We now ask which of 13 crystals of space group R3m that contain phosphorus has an isotopically pure lattice thermal conductivity at 300 K of 33.07 W/(m K), within 2.00 W/(m K). The isotopically pure lattice thermal conductivity at 300 K is calculated with r2SCAN in the unnamed code, one candidate at a time. We already know the mean atomic mass of each crystal, and the table gives these values.

| candidate | mean atomic mass (u) |
|---|---|
| Al5As3P2 | 42 |
| Ga7Sb2As2P3 | 70 |
| Al7Sb2As2P3 | 48 |
| Al5Sb3P2 | 56 |
| Al2Ga3P5 | 42 |
| Al2In3P5 | 55 |
| Ga2In5P7 | 66 |
| Ga7As6P | 69 |
| B7Sb2As2P3 | 40 |
| AlGa4P5 | 46 |
| Ga5Sb3P2 | 78 |
| AlGa4As2P3 | 55 |
| In7As6P | 92 |

To choose among the candidates, we use a trend seen in earlier results for crystals of space group R3m that contain phosphorus: those with a higher mean atomic mass mostly show a lower isotopically pure lattice thermal conductivity at 300 K. Our starting candidate is Ga2In5P7. Its isotopically pure lattice thermal conductivity at 300 K turns out to be 29.67 W/(m K). Since the value is too low, the next candidate should have a lower mean atomic mass. We take Al5Sb3P2, with 56 u, which gives 27.20 W/(m K). This result for Al5Sb3P2 lies further from the target, which the rule of thumb did not predict. So the mean atomic mass is only part of the picture, and we carry on. We are below the target, and a crystal with a lower mean atomic mass comes next: AlGa4As2P3, at 55 u. Its result is 32.76 W/(m K). This crystal is the one we were looking for, so the search ends here.